Problem: determine the biaxial strain in the (001) plane that gives Si2GeSnO8 (Cmm2) a minimum direct gap of 2.65 eV ± 0.02 eV. Method: PBEsol, as run in Quantum ESPRESSO 7.5. For this question, the available settings are -3, -2, -1 and 0 % only.

The first run, at 0 %, gives 2.43 eV. Since the first run sat at the end of the available range and fell short of the target, the remaining candidates all lie on one side. -1 % is taken next and yields 2.53 eV. A straight line through the last two runs reaches the target at about -2.2 %. The nearest available setting is -2 %, which gives 2.65 eV. The target is reached within the tolerance after three runs, and the search ends here.